Using rigid-ion Morse in LAMMPS 22 Jul 2025, we determined the pressure required for the lattice parameter c of Sr2ZrTiO6 (P4/mmm) to equal 7.89 Å within 0.01 Å. Runs are available at 0, 2, 4 and 6 GPa and at no other settings.

We began at 0 GPa, which yielded 7.95 Å. The next setting, 2 GPa, was selected on physical grounds: the value so far was too high, and pressure usually shortens the lattice parameters. This run gave 7.92 Å.

From a linear estimate through the last two runs, the target should be reached at roughly 4.0 GPa. At 4 GPa, the closest accessible setting, the value was 7.89 Å. The result is within the tolerance, and no further runs were needed. In total the search took three runs.

A complete record of these runs, given in the order in which they were performed, appears in the table below.

| pressure (GPa) | c (Å) |
|---|---|
| 0 | 7.95 |
| 2 | 7.92 |
| 4 | 7.89 |